For In6SbAs4P (R3), the strain along [1-100] under uniaxial stress that gives a uniaxial stress of 0.566 GPa, within 0.050 GPa, is sought with MACE-MPA-0 calculations in MACE 0.3.16. Only the settings -1, -0.5, +0.5 and +1 % are available for runs.

A first calculation at -1 % yields -0.563 GPa. Because more stretching needs more tensile stress, a value that is too low points to -0.5 %. That setting gives -0.279 GPa. On a straight line through the last two points, the target lies at about +0.99 %. A run at the nearest setting, +1 %, gives 0.535 GPa. That is close enough to 0.566 GPa, within tolerance, so no further run is made.